**Finding the pressure that gives Ba2TaBiO6 (R-3) the wanted lattice parameter a**

Which pressure gives Ba2TaBiO6 (R-3) a lattice parameter a of 5.976 Å, within 0.006 Å? Calculations with r2SCAN in VASP will tell us. Here the choice is fixed in advance: a run is possible at 0, 3, 6, 9 and 12 GPa and at no other setting.

We start at 0 GPa and get 6.099 Å. With the value too high, and given that pressure usually shortens the lattice parameters, the next setting to try is 3 GPa. It gives 6.063 Å. If the change were linear, the target would be at about 10.2 GPa. Nearest to that is 9 GPa, and the run there gives 6.001 Å. From a linear estimate based on the last two runs, the target should be near 11.4 GPa, so the next run is at 12 GPa, the nearest available, giving 5.975 Å. This one meets the target, since 12 GPa gives 5.975 Å, and we needed four runs to get there.